The exercise asked at which share of Cd replaced by Hg the lattice parameter a of CdSe (wurtzite) reached 4.3480 Å, within 0.0010 Å. Calculations with r2SCAN in VASP were used to answer it. Only 0, 16.7, 66.7 and 83.3 % were open to calculation, so the answer had to be chosen from among these values.

We began at 66.7 % and obtained 4.3640 Å. As the first value was too high and its trend unknown, a second run was made at 0 %, which gave 4.3432 Å. The linear estimate from the last two runs was about 15 %. The closest setting available was 16.7 %, and it gave 4.3481 Å. This fell within the tolerance, so the search was complete after three runs.